A target Fermi velocity among crystals of three elements

The search covers 11 crystals of three elements and looks for a Fermi velocity of 7.40 ×10⁵ m/s, allowing 0.20 ×10⁵ m/s. Candidates are calculated singly with r2SCAN, using GPAW.

The table below lists the volume per atom of each candidate, as known from earlier calculations.

| candidate | structure | volume per atom (Å³) |
|---|---|---|
| Co2CuSn | Heusler | 12.70 |
| LiLu2Pt | Heusler | 20.12 |
| CaPbBi2 | P4/mmm | 30.65 |
| BeCuS2 | P-4m2 | 15.90 |
| Cd2TeS | R-3m | 23.99 |
| Hf2ZnSi | P4/mmm | 17.66 |
| GaInBi2 | R-3m | 28.23 |
| Cu2AuSb | F-43m | 16.80 |
| Nb2GeC | R-3m | 14.54 |
| GaAlAs2 | R-3m | 18.71 |
| HfPt2Sn | Heusler | 18.05 |

For crystals of three elements, a larger volume per atom has mostly been found together with a higher Fermi velocity in earlier results. The search uses this to decide which candidate to calculate next.

Beginning with Co2CuSn, the workflow obtains a Fermi velocity of 3.17 ×10⁵ m/s. The result falls short of the target, so the search moves to Cd2TeS, whose volume per atom of 23.99 Å³ is larger. It gives 4.50 ×10⁵ m/s. With the last result too low, CaPbBi2 is chosen next for its larger volume per atom of 30.65 Å³. Its calculation gives 7.36 ×10⁵ m/s. This crystal satisfies the target within the tolerance, which ends the search after three runs.